Calculations with SCC-DFTB in DFTB+ were used to find the biaxial strain in the (0001) plane at which Si (P6_3/mmc) attains a maximum zone-centre phonon frequency without LO shift of 518 cm⁻¹, within 1 cm⁻¹. No settings other than -2.25, -1.5, -0.75 and 0 % can be used in the calculations.

The first run, at 0 %, gave 508 cm⁻¹. Since the first run, at the outermost setting, gave too low a value, only one direction was left open. Accordingly, -0.75 % was examined next, and 512 cm⁻¹ was obtained. The direction proved correct but the step too small, and a further run at -1.5 % gave 515 cm⁻¹. A straight line through the last two runs reaches the target at about -2.25 %. The nearest available setting, -2.25 %, gave 518 cm⁻¹. With this, the target was reached to within the tolerance after four runs in total.